This search looks for the thickness of a film with (110) faces at which the mean nearest-neighbour distance of Pb5Se3S2 (C2/m) equals 2.6964 Å, to within 0.0070 Å. All runs are done with PET-OMAD-S in UPET 0.3.1. A run can be set up at 4.1, 8.2, 12.3 and 16.4 Å, but not at any other setting.

The first run, at 8.2 Å, gives 2.7542 Å. The value is too high. With only one run the direction is unknown, so the next run is at 4.1 Å. It gives 2.7011 Å. That lies within the tolerance around the target of 2.6964 Å. The search stops here.